At which biaxial strain in the (10-10) plane does the basal-plane lattice thermal conductivity at 300 K of Zn2BeS3 (P3m1) come to 21.7 W/(m K), within a tolerance of 0.4 W/(m K)? Calculations with PBEsol, carried out in VASP, are used to answer this. Runs were possible at 0, +1, +2 and +3 % only, and the discussion below is confined to these settings.

As a starting point, the calculation at 0 % gives 24.4 W/(m K). An extreme setting was chosen for the first run, and the result exceeds the target. Consequently the search is confined to one side of the range. The next run, at +1 %, returns 21.7 W/(m K). The deviation from the target is within the tolerance. The search is accordingly complete after two runs.